At which strain along [11-20] under uniaxial stress does the volume per atom of SiGe2 (P3m1) reach 22.134 Å³, within 0.020 Å³? This is answered by calculations with PBEsol in GPAW. The possible settings for a run are limited to -1.5, -0.75, 0, +0.75 and +1.5 %, so the answer has to be found among these values.

Run 1 is made at 0 %. It gives 21.931 Å³. The value so far is too low. Since stretching a crystal usually gives it more volume, the next run moves to +0.75 %, which gives 22.027 Å³. The last two runs, joined by a straight line, point to roughly +1.59 %. The closest setting that can be used is +1.5 %, and it yields 22.122 Å³. The deviation from the target is now within the tolerance. The search therefore ends after three runs.

Each run mentioned above appears once in the table below, in the order of execution.

| strain (%) | volume per atom (Å³) |
|---|---|
| 0 | 21.931 |
| 0.75 | 22.027 |
| 1.5 | 22.122 |